## Which share of Ge replaced by Si gives Ge4Sn (C2/m) the density we want

Goal: find the share of Ge replaced by Si at which the density of Ge4Sn (C2/m) is 4.528 g/cm³, give or take 0.100 g/cm³. The calculations are done with PBEsol in the unnamed plane-wave code. Only a fixed set of settings is available for runs, namely 0, 12.5, 50, 87.5 and 100 %.

The first result, at 0 %, is 5.421 g/cm³. With the first run at one end of the range and its value too high, the remaining choices all lie on one side. Running 12.5 % gives 5.203 g/cm³. The last two runs, joined by a straight line, point to about 51 %. So we take 50 %, the closest available setting, which gives 4.497 g/cm³. With 4.497 g/cm³ at 50 %, we are within range of 4.528 g/cm³. The search needed three runs.